Finding a crystal with a given maximum zone-centre phonon frequency without LO shift among crystals that contain gallium

The aim of this search is to find which of 13 crystals that contain gallium has a maximum zone-centre phonon frequency without LO shift of 309.64 cm⁻¹, within 20.00 cm⁻¹. The maximum zone-centre phonon frequency without LO shift is calculated with optB88-vdW in SIESTA for one candidate at a time.

Each candidate's mean atomic mass is known from the outset and is listed below.

```
candidate	structure	mean atomic mass (u)
Li2GaIr	F-43m	69
GaCo	CsCl type	64
GaBN2	R3m	27
GaSn	I-4m2	94
Mg2VGaP4	I-4	37
Li2GaAu	F-43m	70
GaInAsP	P3m1	73
AlGa2SbAs2	I-4m2	73
YGaN2	R-3m	47
GaBP2	P-4m2	36
GaInN2	R-3m	53
Li2GaPt	F-43m	70
GaCuSe2	I-42d	73
```

Earlier results for crystals that contain gallium indicate that a higher mean atomic mass mostly goes together with a lower maximum zone-centre phonon frequency without LO shift. The choice of candidates was based on this.

The search begins with YGaN2, for which the calculation gives 572.29 cm⁻¹. With the result too high, Li2GaIr is chosen next for its higher mean atomic mass of 69 u. It gives 429.75 cm⁻¹. By a linear estimate from the last two runs, the target lies at a mean atomic mass of about 88 u. The calculation for the nearest remaining candidate, GaSn with 94 u, gives 126.64 cm⁻¹. The value falls short of the target, and the search therefore moves to a lower mean atomic mass. For GaInAsP, with a mean atomic mass of 73 u, the result is 308.78 cm⁻¹. This crystal therefore meets the target of 309.64 cm⁻¹, and no further candidates need to be examined.